# The share of In replaced by Ga at which ScInN2 (C2) reaches a target lattice parameter a

We ask at which share of In replaced by Ga the lattice parameter a of ScInN2 (C2) reaches 5.439 Å within 0.010 Å, and answer this with PBE calculations in VASP. We compute this quantity only at 0, 33.3, 66.7 and 100 %.

We start at 0 % and obtain 5.670 Å.
The search starts at one end of the range, where the value turns out too high. The remaining settings all lie on one side, and the run with 66.7 % returns 5.539 Å.
This moves toward the target without reaching it. A further step to 100 % gives 5.441 Å.
The result meets the tolerance, and no further runs are needed.